The task is to find the strain along [100] under uniaxial stress at which the minimum direct gap of Sc2AlGaO6 (Cm) reaches 3.911 eV, within 0.004 eV. This is answered by calculations with PBEsol in Quantum ESPRESSO. Calculations can be carried out only at the following settings: -1.5, -1, -0.5 and 0 %.

The search begins at 0 %, where the result is 3.853 eV. The first run, at the extreme setting, gave a value that was too low, which leaves only one direction open. The run at −0.5 % comes next and yields 3.880 eV. The straight line through the two most recent results meets the target at roughly −1.07 %. At −1 %, the nearest setting available, the result is 3.909 eV. This is within the tolerance, and the search ends here.

The runs described above are listed in the table below, in the order in which they were carried out.

\begin{tabular}{lr}
\hline
strain (\%) & minimum direct gap (eV) \\
\hline
0 & 3.853 \\
-0.5 & 3.880 \\
-1 & 3.909 \\
\hline
\end{tabular}